The target is a minimum direct gap of 0.95 eV, within 0.10 eV. The candidates are 12 crystals of four elements. They are calculated one after the other with r2SCAN in VASP 6.6.1. These calculations start from structures already relaxed with PBE+D3(BJ).

The mean atomic mass is known for every candidate. It is given below:

| candidate | structure | mean atomic mass (u) |
|---|---|---|
| Zr4HfSe5S5 | P3m1 | 73.24 |
| In4TeSeS2 | R3m | 91.25 |
| MgCd2Sn3O6 | P4mm | 58.44 |
| SiPbCS | R3m | 69.84 |
| CuSbCl2F2 | Pmn2_1 | 49.03 |
| CaLi2ZrO4 | P-3m1 | 26.15 |
| WMoTeSe3 | P3m1 | 107.38 |
| Mg2ZrGeO6 | Pmm2 | 30.85 |
| CdMoTeO6 | P-42_1m | 47.99 |
| SbAsTe2Se | R3m | 106.17 |
| SrBiS2F | P4/nmm | 75.94 |
| MgAl2SiO6 | P-3m1 | 20.23 |

Earlier results for crystals of four elements show that a higher mean atomic mass mostly goes with a smaller minimum direct gap. This guides the choice among these candidates. The search begins with CdMoTeO6. The result is 3.49 eV. Above target. We move to a higher mean atomic mass and calculate WMoTeSe3, at 107.38 u. This gives 0.77 eV. Drawing a straight line through the last two points gives a mean atomic mass near 103.45 u. SbAsTe2Se, at 106.17 u, is the nearest remaining choice. It yields 0.32 eV. With SbAsTe2Se, the value went the wrong way. The mean atomic mass alone does not decide the outcome. We go on. Since the result is too low, the next choice is In4TeSeS2, with a lower mean atomic mass of 91.25 u. The calculation gives 0.59 eV. By a linear estimate, the target corresponds to a mean atomic mass of about 71.36 u. Among those left, SiPbCS (69.84 u) is closest. The calculation gives 0.73 eV. Below target. We move to a lower mean atomic mass and calculate MgCd2Sn3O6, at 58.44 u. This gives 0.94 eV. This is within the tolerance. The search is complete.